I wanted to find the biaxial strain in the (0001) plane at which RhTe2 (CdI2 type) had a strain normal to the plane of -1.158 %, to within 0.300 %, and ran PBEsol calculations in VASP to find it. Runs were possible at -2.4, -1.2, +1.2 and +2.4 % and at no other settings.

Starting at -2.4 %, I got 2.759 %.

With the result too high, I used the fact that a crystal that is stretched in a plane usually gets thinner across it to pick the side of the next step. -1.2 % gave 1.349 %.

Drawing a straight line through the last two results put the target at roughly +0.9 %, so I ran the closest available setting, +1.2 %. It gave -1.330 %.

Since that was close enough to -1.158 %, no further runs were needed.